Searching crystals that contain chlorine for a target effective hole mass

Using GPAW with GLLB-SC, we go through 11 crystals that contain chlorine, one at a time, to find an effective hole mass of 0.650 mₑ within 0.080 mₑ. Structural relaxation was done in a separate step with PBE+D3(BJ), ahead of these calculations. Earlier calculations give the minimum direct gap of each candidate, listed below.

```
candidate,structure,minimum direct gap (eV)
CaClF,P3m1,8.83
AlAuCl4,C2/m,3.29
Sc2Te2ICl,P3m1,2.46
ZrPCl,P3m1,3.18
BiSeCl,Pnma,3.02
YScCl6,R3,6.92
Cd2BrCl3,P3m1,4.96
TaSbCl8,Cmmm,2.17
Mg2BrCl3,P3m1,7.93
Sb2Te2ICl,P3m1,1.14
Zn2BrCl3,P3m1,5.23
```

Earlier results for crystals that contain chlorine show that those with a larger minimum direct gap mostly have a larger effective hole mass. We use this to guide the choice.

First up is BiSeCl. Its effective hole mass is 1.267 mₑ. Since the result is above the target, we pick a crystal with a smaller minimum direct gap, namely Sb2Te2ICl (1.14 eV). It gives 0.673 mₑ. With this result within the tolerance, we have found our crystal after two runs in total.